# Finding a crystal with a target substitution energy among selenium-doped crystals that contain sulfur

The task is to pick, from 12 selenium-doped crystals that contain sulfur, a crystal whose substitution energy is 0.47 eV, within 0.08 eV. The substitution energy is computed with PBEsol in the unnamed code, one candidate after another.

From earlier calculations, the change in volume per atom of each candidate is already known:

```
candidate	crystal structure	defect	change in volume (%)
Ga2TeS2	I4_1md	Se-doped, cell of 30 atoms	-0.551
Sc2S3	Fddd	Se-doped, cell of 40 atoms	0.475
CdAg2SiS4	Pmn2_1	Se-doped, cell of 32 atoms	0.907
SrSO3	P2_1/m	Se-doped, cell of 30 atoms	1.414
In2S3	R-3c	Se-doped, cell of 40 atoms	0.707
ZnCd2Hg3Te3S3	Cm	Se-doped, cell of 36 atoms	0.706
CdHgTeS	R3m	Se-doped, cell of 28 atoms	-1.410
MnHg2S3	I-4m2	Se-doped, cell of 24 atoms	1.177
Ag2GeS3	Cmc2_1	Se-doped, cell of 48 atoms	0.514
ZnAg2SiS4	Pc	Se-doped, cell of 32 atoms	0.915
Cu2AgPS4	Pmn2_1	Se-doped, cell of 32 atoms	1.158
CuInS2	I-42d	Se-doped, cell of 32 atoms	2.031
```

Earlier results show that, for selenium-doped crystals that contain sulfur, those with a larger change in volume per atom mostly have a higher substitution energy. The choice of candidates follows this.

1. Starting with Se-doped SrSO3, the calculated substitution energy is 1.59 eV.
2. That is too high, so the next candidate should have a smaller change in volume per atom: Se-doped Sc2S3, with 0.475 %. It gives 0.48 eV.

With this result the crystal counts as a match for 0.47 eV, and no further candidates need to be checked.